I want to find, among 11 crystals of space group Cmc2_1, one with a minimum direct gap of 0.9 eV, within 0.2 eV. I compute the candidates one after another with PBE+D3(BJ) in VASP 6.6.1.

The candidates and their known mean atomic masses:

```
candidate	mean atomic mass (u)
In3BN4	51.41
In2Te5	123.95
AlHO2	15.00
MgSn2O3	51.62
BrF3	34.22
SnO	67.35
Al3BN4	18.47
H2O	6.00
ScHS2	27.52
SiP	29.53
HfGeTe4	126.92
```

Earlier results for crystals of space group Cmc2_1 show that those with a higher mean atomic mass mostly have a smaller minimum direct gap. I use this to guide the choice of the next candidate.

I begin with SnO and obtain a minimum direct gap of 1.5 eV. The value is above the target. I move to In2Te5, whose mean atomic mass is higher (123.95 u), and obtain 0.8 eV. The result is close enough to 0.9 eV, so this crystal is my answer.